The search covers 12 point defects in crystals that contain carbon. For each candidate, Quantum ESPRESSO 7.5 calculates the substitution energy with PBEsol. The target is -1.83 eV, with a tolerance of 0.20 eV.

Earlier calculations provide the starting data. The table lists the change in volume per atom for each candidate.

| candidate | crystal structure | defect | change in volume (%) |
|---|---|---|---|
| TaVC | P-3m1 | Mo-doped, cell of 24 atoms | 0.74 |
| Hf2CO | R-3m | Ta-doped, cell of 28 atoms | -0.61 |
| NbSi2C3 | P3m1 | N-doped, cell of 24 atoms | -0.88 |
| Si2PbC3 | P3m1 | P-doped, cell of 36 atoms | -0.51 |
| W2Si3C5 | R3m | In-doped, cell of 40 atoms | 2.33 |
| Ti2Si3C5 | Cm | N-doped, cell of 30 atoms | -0.84 |
| TiNbInC | P-6m2 | Pb-doped, cell of 32 atoms | 0.37 |
| TiTaCN | R3m | P-doped, cell of 28 atoms | 3.51 |
| TaNbC2 | P3m1 | Zr-doped, cell of 48 atoms | 0.57 |
| CuCSN | P6_3mc | Zn-doped, cell of 32 atoms | 1.06 |
| Nb2CS | P6_3/mmc | O-doped, cell of 32 atoms | -0.38 |
| Si5C | I-4m2 | B-doped, cell of 30 atoms | 0.99 |

Earlier results cover point defects in crystals that contain carbon. They show that a larger change in volume per atom mostly comes with a higher substitution energy. The workflow uses this to pick candidates.

Zn-doped CuCSN is calculated first. It gives 1.38 eV. The value is too high. N-doped NbSi2C3 is calculated next, because its change in volume per atom of -0.88 % is smaller. The result is -1.86 eV. The target of -1.83 eV is met by this crystal. The search stops after two runs.